Runs with PBEsol in VASP are used to determine the share of Cu replaced by Pt at which CaCu5 (P6/mmm) has a mean nearest-neighbour distance of 2.56 Å, within 0.01 Å. Runs can be carried out at 0, 20, 60, 80 and 100 %, and nowhere in between.

The first run, at 80 %, gives 2.66 Å. Too high, but with only one point the direction is unclear. A second run at 100 % gives 2.73 Å.

A linear estimate from the last two runs puts the target at roughly 51 %. The closest setting available is 60 %, and it gives 2.63 Å. A straight line through the last two runs reaches the target at about 32 %. The nearest available setting is 20 %, which gives 2.56 Å. That is close enough to the target of 2.56 Å, and the search stops after four runs.